## Searching crystals of space group Pm-3m for a given Debye temperature

The task is to find, among 14 crystals of space group Pm-3m, a crystal whose Debye temperature is 217.9 K within 20.0 K. I run PBEsol in CP2K 2026.2 for one candidate after another. The table below lists the mean nearest-neighbour distance of each candidate, taken from earlier calculations.

\begin{tabular}{lr}
\hline
candidate & mean nearest-neighbour distance (Å) \\
\hline
La4Bi3Sb & 3.2876 \\
Pb4SeS3 & 3.0247 \\
Mg3PCl3 & 2.5993 \\
Zr3VC4 & 2.2769 \\
Ca4S3O & 2.7564 \\
Zr3TaC4 & 2.3008 \\
Ba3InO & 2.9733 \\
Ca4SO3 & 2.5442 \\
Ca3ZnO & 2.5982 \\
CdNi3C & 2.0693 \\
Ba3ZnO & 2.9554 \\
La4BiSb3 & 3.2602 \\
Ti3AlC & 2.2458 \\
Sr3ZnO & 2.7866 \\
\hline
\end{tabular}

I choose the candidates using a trend from earlier results: among crystals of space group Pm-3m, the Debye temperature is mostly lower where the mean nearest-neighbour distance is larger. Starting with Ca4S3O, I find 497.2 K. Since the value is too high, I move to La4Bi3Sb, whose mean nearest-neighbour distance is larger at 3.2876 Å. The result is 196.1 K. From a linear estimate through the last two results, I expect the target near a mean nearest-neighbour distance of 3.2491 Å. The closest remaining candidate is La4BiSb3, at 3.2602 Å. It yields 214.7 K. So this crystal is the one I wanted, and I stop here.